The strain along [110] under uniaxial stress at which the density of RuGe (P2_13) reaches 10.092 g/cm³ within 0.005 g/cm³ is sought. It is determined by PET-MAD-S 1.6 calculations with UPET 0.3.1. The settings available for runs are limited to -3, -2, -1 and 0 %.

The first run, at -2 %, gives 10.059 g/cm³.

It is known that stretching a crystal usually lowers its density. With the current value too low, -3 % was therefore chosen next, and 10.094 g/cm³ was obtained. Since the target is reached within the tolerance, the search is complete.